Searching crystals of space group Pm for a given effective hole mass

Which of 9 crystals of space group Pm has an effective hole mass of 0.25 mₑ, within 0.02 mₑ? The effective hole mass was calculated for one candidate at a time with PW91 in GPAW. Structural relaxation was carried out beforehand with PBE, and the resulting structures were used without further change.

The band gap of each candidate is known from earlier calculations and is listed in the table below.

```
candidate	band gap (eV)
Al2BP3	0.9
Ga2BP3	0.8
AlGaBP3	0.9
Mg3CdHg2Te6	0.5
Si5GeN8	3.9
Al3GaIn4As2P6	0.4
AlGa3B2P6	0.9
Mg3Zn4CdO8	1.3
Al3GaB2P6	0.9
```

Among crystals of space group Pm, a larger band gap has in earlier results mostly gone together with a larger effective hole mass, and the search makes use of this.

1. The value obtained for Al2BP3, the starting candidate, is 0.34 mₑ.
2. To lower the result, a candidate with a smaller band gap is needed. Mg3CdHg2Te6, at 0.5 eV, gives 0.14 mₑ.
3. The last two results define a straight line. It reaches the target at a band gap of about 0.7 eV. Among those left, Ga2BP3 is closest, at 0.8 eV, and gives 0.24 mₑ.

Since the value is within the tolerance, this crystal is identified as the one sought, and no further candidates need to be examined.